### Volume per atom of Ge3N4 (P6_3/m) as a function of biaxial strain in the (11-20) plane

This memo describes a search for the biaxial strain in the (11-20) plane at which Ge3N4 (P6_3/m) has a volume per atom of 12.63 Å³, with a tolerance of 0.02 Å³. The calculations use MACE-MPA-0+D3(BJ) in MACE 0.3.16. Calculations are available only at the following settings: 0, +1, +2 and +3 %.

The first run, at 0 %, gives 12.47 Å³. The value so far is too low. Since stretching a crystal usually gives it more volume, the next run uses +2 %, which gives 12.68 Å³.

The results at 0 % and +2 % lie on either side of the target. A run at +1 %, between them, gives 12.57 Å³. The search ends without a setting that satisfies the tolerance. Between the adjacent settings +1 % and +2 % the result crosses 12.63 Å³, but neither value is close enough. Of the two, +2 % comes closest with 12.68 Å³. Interpolating linearly, the target would be reached at about +1.5 %.